### Locating a chosen band gap among crystals that contain scandium

Which of 11 crystals that contain scandium reaches a band gap of 2.791 eV, within 0.200 eV? We answer by computing candidates in turn with PBEsol in the unnamed plane-wave code. Known values of the formation energy, from earlier calculations, are listed for each candidate in the table.

```
candidate          formation energy (eV/atom)
LaScIn2O6 (R32)                        -2.421
Sc2TiSnO7 (Cm)                         -2.902
Sc3ZnGaCdO8 (R3m)                      -2.623
LaSc2F9 (Cmmm)                         -3.936
Sc5GaN6 (P-6m2)                        -1.632
Sc3Ga2N5 (Immm)                        -1.278
ScPS2 (C2/c)                           -0.933
ScAl2GaO6 (R3)                         -2.888
SrScC4 (C2/m)                          -0.007
Sc3N2 (R-3m)                           -1.667
LaScO3 (P-6m2)                         -3.251
```

Among crystals that contain scandium, those with a higher formation energy mostly have a smaller band gap, according to earlier results. The search uses this trend. We compute ScAl2GaO6 first and obtain 4.691 eV. The result is too high. We therefore pick a crystal with a higher formation energy: Sc3N2, at -1.667 eV/atom. It gives 0.000 eV. By a linear estimate, the target corresponds to a formation energy of about -2.393 eV/atom. LaScIn2O6, at -2.421 eV/atom, is the nearest remaining choice. It yields 2.776 eV. This crystal is therefore the one sought, and the search ends.